Finding the share of Mo replaced by W that gives NbMo2 (CdI2 type) a chosen density of states near the Fermi level

Using VASP 6.6.1 with SCAN, we search for the share of Mo replaced by W at which the density of states near the Fermi level of NbMo2 (CdI2 type) equals 0.484 states/eV per atom within 0.004 states/eV per atom. Each crystal structure was first relaxed with PBE, and the calculations were then performed on the relaxed structures. Calculations are possible at 0, 25, 50, 75 and 100 %, but not at any setting in between.

At 0 %, the first calculation gives 0.551 states/eV per atom.

At the extreme setting the value is too high. With no setting further out to try, the search has to continue on the opposite side, and 25 % is the next candidate. Its result is 0.526 states/eV per atom.

A linear estimate from the last two runs puts the target at about 67 %. The nearest setting we can use is 75 %, giving 0.482 states/eV per atom.

As this falls within the tolerance, we stop the search, having made three runs in total.